This study searches for the pressure that brings the mean nearest-neighbour distance of W2MoS9 (Cmmm) to 2.3199 Å, to within 0.0020 Å, using PBE calculations in VASP 6.6.1. Only the settings 0, 1.5, 3 and 4.5 GPa were available for the runs.

At 0 GPa, the first calculation gives a value of 2.3428 Å.

At this point the result is too high. It is known that pressure usually brings the atoms closer together. This points the search toward 1.5 GPa, where the value is 2.3303 Å.

From the last two runs, a linear estimate puts the target at about 2.7 GPa. The closest setting available is 3 GPa, and there the result is 2.3189 Å.

The result lies within the tolerance, and the search is complete after three runs.